Selecting a crystal from films with (010) faces that contain carbon by its work function

The task is to find, among 12 films with (010) faces that contain carbon, a crystal with a work function of 4.527 eV to within 0.040 eV. Each candidate is calculated in turn with PBE in VASP. For each candidate, the mean nearest-neighbour distance has already been calculated, and these values are collected in the following table.

```
candidate      crystal structure    film  mean nearest-neighbour distance (Å)
Ta2NbCN2(010)               Amm2  18.5 Å                                2.081
Ta2VCN2(010)                Amm2  13.6 Å                                1.988
Ta2NbC3(010)                Immm   6.7 Å                                2.165
TaNbVC3(010)                Imm2   4.4 Å                                2.101
Si2C(010)                   C2/m   9.7 Å                                1.769
Mo2C(010)                   Pbcn  12.1 Å                                2.085
Hf4CN3(010)                 C2/m   6.5 Å                                2.150
TiTaNbC3(010)               Imm2   8.9 Å                                2.131
Zr2HfCN2(010)               Immm   4.6 Å                                2.217
Nb2WCN2(010)                Amm2   4.4 Å                                2.127
Hf5NbC6(010)                C2/m  14.7 Å                                2.236
Nb2CS(010)                  Imm2   4.8 Å                                2.244
```

Since earlier results for films with (010) faces that contain carbon show a larger mean nearest-neighbour distance mostly accompanying a smaller work function, the search among them relied on this tendency.

The first candidate is Zr2HfCN2(010), whose work function comes out as 2.490 eV. To raise the result, we choose a crystal with a smaller mean nearest-neighbour distance, Si2C(010) at 1.769 Å, which gives 4.543 eV. Since this result lies within the tolerance, the crystal is the one sought, and no further candidates were needed.